This search aimed to find the biaxial strain in the (001) plane that brings the in-plane stress of Zn5SeS4 (I-4m2) to 1.7 GPa, within 0.2 GPa. All runs used optB88-vdW in SIESTA. Only the settings -2.4, -1.2, +1.2 and +2.4 % were available for the runs.

Starting at -2.4 %, we obtained -2.1 GPa. Because more stretching needs more tensile stress and the last result was too low, the next setting followed directly: +1.2 %. Its run gave 0.8 GPa.

Following a straight line through the last two points, the target should be reached near +2.3 %. We used +2.4 %, the nearest available setting, and obtained 1.8 GPa. With that, the target was met and the search was closed.